## Crystals of space group Im-3 with a desired formation energy

The target is a formation energy of -0.16 eV/atom within 0.02 eV/atom. Candidates are 16 crystals of space group Im-3, calculated successively with PET-OMat-S in UPET 0.3.1.

From earlier calculations, the candidates have the following mean nearest-neighbour distances:

| candidate | mean nearest-neighbour distance (Å) |
|---|---|
| LaRu4Sb12 | 2.6893 |
| CaOs4Sb12 | 2.7052 |
| NbGa12 | 2.8270 |
| NaNi4Sb12 | 2.6521 |
| RhSb3 | 2.6423 |
| Ga12Mo | 2.7873 |
| CaFe4Sb12 | 2.6061 |
| Al12Mo | 2.7307 |
| CeFe4P12 | 2.2783 |
| CaCu4Sb12 | 2.7503 |
| LuFe4P12 | 2.2771 |
| Ga12W | 2.7823 |
| NbAl12 | 2.7699 |
| Al12W | 2.7336 |
| CaRu4Sb12 | 2.6941 |
| FeSb3 | 2.5540 |

The choice is guided by earlier results for crystals of space group Im-3: those with a larger mean nearest-neighbour distance mostly have a higher formation energy.

1. The calculation begins with CaOs4Sb12 and yields -0.11 eV/atom.
2. To lower the result, the next candidate has a smaller mean nearest-neighbour distance: NaNi4Sb12 at 2.6521 Å, yielding -0.16 eV/atom.

This crystal fulfils the requirement, and the search is complete after two runs.